The aim is to find, among 14 films with (001) faces, one with an ionisation energy of 7.266 eV within 0.100 eV. Candidates are calculated one by one using HSE06@PBE in GPAW. All structures were first relaxed with PBEsol and then used unchanged in the calculations.

Values of band gap from earlier calculations are available for all candidates:

```json
[
  {"candidate": "Rb2CaH4(001)", "crystal structure": "I4/mmm", "film": "21.9 Å", "band gap (eV)": 4.155},
  {"candidate": "GaN(001)", "crystal structure": "rock salt", "film": "12.7 Å", "band gap (eV)": 1.192},
  {"candidate": "NaClO3(001)", "crystal structure": "P2_1/m", "film": "12.4 Å", "band gap (eV)": 6.761},
  {"candidate": "BaLa2ZrO6(001)", "crystal structure": "P2_1/c", "film": "6.0 Å", "band gap (eV)": 4.249},
  {"candidate": "Li2HIO(001)", "crystal structure": "Pnma", "film": "6.5 Å", "band gap (eV)": 4.911},
  {"candidate": "BeO(001)", "crystal structure": "P4_2/mnm", "film": "12.1 Å", "band gap (eV)": 7.147},
  {"candidate": "SnO2(001)", "crystal structure": "Pa-3", "film": "10.2 Å", "band gap (eV)": 2.029},
  {"candidate": "SiO2(001)", "crystal structure": "rutile", "film": "8.1 Å", "band gap (eV)": 4.551},
  {"candidate": "GaAlN2(001)", "crystal structure": "–", "film": "8 Å, Al at the surface", "band gap (eV)": 3.441},
  {"candidate": "MgS(001)", "crystal structure": "rock salt", "film": "5.2 Å", "band gap (eV)": 4.339},
  {"candidate": "NaBr(001)", "crystal structure": "rock salt", "film": "8.9 Å", "band gap (eV)": 5.404},
  {"candidate": "Si(001)", "crystal structure": "diamond", "film": "20.4 Å, H-capped", "band gap (eV)": 1.426},
  {"candidate": "Mg2PbSe3(001)", "crystal structure": "–", "film": "9 Å, Mg at the surface", "band gap (eV)": 0.851},
  {"candidate": "KHgSe(001)", "crystal structure": "–", "film": "7 Å, K at the surface", "band gap (eV)": 1.510}
]
```

The choice of candidate is guided by earlier results for films with (001) faces: in these, the band gap and ionisation energy mostly rise together, so a larger band gap points to a higher ionisation energy.

We begin with Mg2PbSe3(001), which gives 5.290 eV. Too low. The next choice is GaAlN2(001), whose band gap of 3.441 eV is larger, and it yields 5.701 eV. As the value falls short of the target, a crystal with a larger band gap is chosen next. This is NaBr(001), at 5.404 eV, and the result is 7.206 eV. The value is close enough to 7.266 eV, so this is the crystal required.